### Search over biaxial strain in its plane for a target band gap of ZrSe3 (single layer)

For ZrSe3 (single layer), I searched for the biaxial strain in its plane that brings the band gap to 0.33 eV ± 0.02 eV. All runs used r2SCAN in VASP. All structures used here had first been relaxed with PBEsol. My runs are restricted to a fixed set of settings, namely -0.8, 0, +0.8 and +1.6 %.

Starting point: +1.6 %, result 0.80 eV.

Because the first result was too high at the extreme setting, only one side of the range is left to search. I took +0.8 % next and obtained 0.65 eV.

From a straight line through the last two runs I expected the target near -0.91 %. The run at -0.8 %, the nearest setting, gave 0.34 eV.

The result lies within the tolerance of the target, so no further runs are needed.